Using HSE06@PBE in GPAW, we calculate the ionisation energy of 11 films with (11-20) faces one by one until a value of 5.4 eV, within 0.1 eV, is found. The geometries entering these calculations come from an earlier relaxation with PBEsol.

We begin from the band gap of the candidates, taken from earlier calculations and given in the table that follows.

| candidate | crystal structure | film | band gap (eV) |
|---|---|---|---|
| AlGa2As2P(11-20) | P3m1 | 5.9 Å | 0.91 |
| MgSiN2(11-20) | R3m | 7.7 Å | 2.83 |
| ZnTe(11-20) | wurtzite | 8.6 Å | 2.98 |
| Al2SbAs(11-20) | P3m1 | 8.4 Å | 1.86 |
| LiAgF2(11-20) | P6_3/mmc | 7.3 Å | 3.58 |
| GaAlAs2(11-20) | R3m | 10.0 Å | 1.35 |
| MgZn3S4(11-20) | P3m1 | 7.7 Å | 4.02 |
| Al2GaP3(11-20) | P3m1 | 5.8 Å | 1.16 |
| SrZnCdAs2(11-20) | P3m1 | 8.6 Å | 1.20 |
| ZnCd2Te2S(11-20) | P3m1 | 6.5 Å | 2.37 |
| ZnCdO2(11-20) | – | 8 Å, Cd at the surface | 2.11 |

For films with (11-20) faces, earlier results indicate that the ionisation energy is mostly higher where the band gap is larger. The choice of candidates follows this trend. Starting with ZnCd2Te2S(11-20), we obtain an ionisation energy of 5.9 eV. This is too high, so the next candidate should have a smaller band gap. We take Al2SbAs(11-20), with a band gap of 1.86 eV, and obtain 5.4 eV. This value lies within the tolerance of the target, so this crystal is the one we were looking for.